This search looked for a crystal among 8 films that contain zirconium whose ionisation energy was 6.53 eV to within 0.10 eV. Each candidate was calculated separately with PBE in Quantum ESPRESSO 7.5.

The following values of mean nearest-neighbour distance, one per candidate, came from earlier calculations.

| candidate | crystal structure | film | mean nearest-neighbour distance (Å) |
|---|---|---|---|
| Sr2ZrHfO6(001) | P2_1/c | 8.8 Å | 2.12 |
| CaZrBi2(11-20) | R-3m | 8.6 Å | 2.99 |
| Zr2HfTiO8(010) | Cmmm | 6.8 Å | 1.96 |
| BaZrO2(11-20) | R3m | 5.6 Å | 2.09 |
| CaZrO3(100) | Pnma | 11.6 Å | 2.09 |
| Zr2Pt2SiGe(11-20) | R3m | 4.4 Å | 2.54 |
| ZrO2(100) | I4_1/amd | 10.1 Å | 2.03 |
| BaSrZr2O6(100) | I-42m | 8.8 Å | 2.15 |

In earlier results for films that contain zirconium, a lower ionisation energy was mostly found where the mean nearest-neighbour distance was larger. This trend guided the search.

1. The first calculation, for Sr2ZrHfO6(001), gave 5.73 eV.
2. To bring the value up toward the target, Zr2HfTiO8(010) was taken next for its smaller mean nearest-neighbour distance of 1.96 Å. The result was 7.30 eV.
3. The last two results, joined by a straight line, suggested a mean nearest-neighbour distance of about 2.04 Å. The next run was therefore for ZrO2(100), at 2.03 Å, and gave 6.48 eV.

Its result lay close enough to the target of 6.53 eV, so this was the crystal that was looked for.